### The volume per atom of Mn2CoNiSb2 (R3m) as a function of biaxial strain in the (11-20) plane

We seek the biaxial strain in the (11-20) plane for which the calculated volume per atom of Mn2CoNiSb2 (R3m) equals 16.866 Å³ within 0.040 Å³. All runs use MACE-MPA-0 in MACE. The admissible settings are -1.6, -0.8, 0, +0.8 and +1.6 %, and no values between them are computed.

The first run, at 0 %, gives 17.044 Å³. Result so far: too high. Physical basis for the next step: stretching a crystal usually gives it more volume. Next setting: -1.6 %, giving 16.682 Å³. From a linear estimate based on the last two runs, the target should be reached at roughly -0.79 %. The nearest available setting is -0.8 %, so the next run is made there. It gives 16.863 Å³. Since this value is within the tolerance, no further run is needed. In total, the search took three runs.

The table that follows summarizes every run above, ordered as performed.

| strain (%) | volume per atom (Å³) |
|---|---|
| 0 | 17.044 |
| -1.6 | 16.682 |
| -0.8 | 16.863 |